We have 8 crystals of space group P-4m2 and want one with a volume per atom of 21.87 Å³, give or take 0.50 Å³. The volume per atom is calculated with PBE+D3(BJ), using VASP, for one crystal at a time. Here are the candidates together with their known mean atomic mass.

```
candidate,mean atomic mass (u)
AlBN2,16.45
ZnHgI4,128.93
AlBP2,24.93
AlBAs2,46.91
LiCuBr2,57.57
GaInP2,61.62
CuBiTe2,131.93
CaHgCl4,63.74
```

For crystals of space group P-4m2, earlier results give a useful rule: the mean atomic mass and the volume per atom mostly rise together, so a higher mean atomic mass points to a larger volume per atom. We let this guide the search.

We begin with AlBAs2, which gives 17.98 Å³.

That is too low, so we turn to a crystal with a higher mean atomic mass: CaHgCl4, with 63.74 u. It gives 25.74 Å³.

Fitting a straight line through the last two points, we aim for a mean atomic mass of about 55.35 u. That leads us to LiCuBr2 (57.57 u), which gives 21.88 Å³.

This result agrees with 21.87 Å³ within the tolerance, and the search ends with this crystal after three runs.